### The ionisation energy as a selection criterion for films that contain niobium

Out of 13 films that contain niobium we seek one whose ionisation energy is 6.98 eV to within 0.10 eV, computing the ionisation energy for one candidate at a time with PBE in CP2K. All calculations start from structures that were relaxed earlier with PBEsol.

The following values of band gap come from earlier calculations on the candidates.

| candidate | crystal structure | film | band gap (eV) |
|---|---|---|---|
| Nb2O5(010) | Pmmn | 12.9 Å | 1.155 |
| NbSiC2(11-20) | P6_3mc | 6.4 Å | 0.511 |
| NbNO(001) | P2_1/c | 5.1 Å | 1.689 |
| YNbSN2(11-20) | P-6m2 | 7.3 Å | 0.734 |
| NbCuO3(11-20) | R-3c | 5.1 Å | 1.673 |
| NbAlO4(100) | C2/m | 17.4 Å | 3.164 |
| NbBO4(110) | I4_1/amd | 6.6 Å | 2.701 |
| Cs2NbCuSe4(100) | Fddd | 5.7 Å | 0.249 |
| ScNbO4(100) | Pmn2_1 | 6.8 Å | 2.478 |
| Li2NbBiO6(11-20) | R-3 | 10.4 Å | 1.019 |
| NbSeBr(001) | F-43m | 10.3 Å | 0.220 |
| Li2TaNbO6(010) | Amm2 | 9.8 Å | 3.092 |
| LaNbSi2O8(100) | I-4m2 | 3.4 Å | 1.210 |

In earlier results for films that contain niobium, those with a larger band gap mostly also had a higher ionisation energy. This trend is used to decide which candidate to try next.

Starting with Li2NbBiO6(11-20), the calculated ionisation energy is 7.30 eV.

Since the value is too high, the next crystal should have a smaller band gap. The choice is NbSiC2(11-20), at 0.511 eV, and it yields 4.13 eV.

The value is too low, so the search turns to a larger band gap: YNbSN2(11-20), at 0.734 eV, gives 5.55 eV.

The search is concluded at this step. Given the rule that guided it and the values obtained, the band gap sought lies between 0.734 eV and 1.019 eV. Among the candidates that have not been tried, there is none in this range. For comparison, the closest result was that of Li2NbBiO6(11-20), at 7.30 eV, after three runs in total.